Using AM05 in SIESTA 5.4.2, the minimum direct gap was computed candidate by candidate to find, among 11 crystals that contain aluminium, one at 1.45 eV within 0.10 eV. The crystal structures had been relaxed with r2SCAN before these calculations. Each candidate is listed below together with its known mean atomic mass.

| candidate | mean atomic mass (u) |
|---|---|
| ZnAl3GaCdO8 (R3m) | 32.60 |
| YAlO3 (Imma) | 32.78 |
| NbAlSn2O6 (Amm2) | 45.33 |
| Zn6Al3GaO12 (Cm) | 33.41 |
| GaAlP2 (Pmc2_1) | 39.66 |
| AlB2N3 (Cmc2_1) | 15.10 |
| Sr2NbAlO6 (P4/mmm) | 39.11 |
| AlAgO2 (R-3m) | 41.71 |
| NbAlO4 (C2/m) | 30.65 |
| AlInAg2Te4 (I-4) | 108.49 |
| Al4GaAsP4 (R3m) | 37.65 |

Earlier results for crystals that contain aluminium showed that those with a higher mean atomic mass mostly had a smaller minimum direct gap. This trend guided the choice of candidates.

We began with YAlO3, which gave 4.30 eV.

To lower the result, we selected AlInAg2Te4, whose mean atomic mass of 108.49 u was higher, and obtained 0.68 eV.

The result fell short of the target, so a candidate with a lower mean atomic mass was calculated next. For NbAlSn2O6, with 45.33 u, the result was 1.52 eV.

The result met the target of 1.45 eV within the tolerance, and this crystal was taken as the one sought.